The density of HfNb3O8 (Pmmm) as a function of biaxial strain in the (001) plane

At what biaxial strain in the (001) plane does the density of HfNb3O8 (Pmmm) reach 6.58 g/cm³ within 0.01 g/cm³? Runs with MACE-MPA-0 in MACE settle this. Calculations are available only at -0.8, 0, +0.8 and +1.6 %, so the answer must be chosen from these settings.

The first run, at 0 %, gives 6.52 g/cm³. Because stretching a crystal usually lowers its density, a value that is too low calls for a move to -0.8 %. That setting gives 6.58 g/cm³. The target of 6.58 g/cm³ is thereby reached within the tolerance, after two runs in total.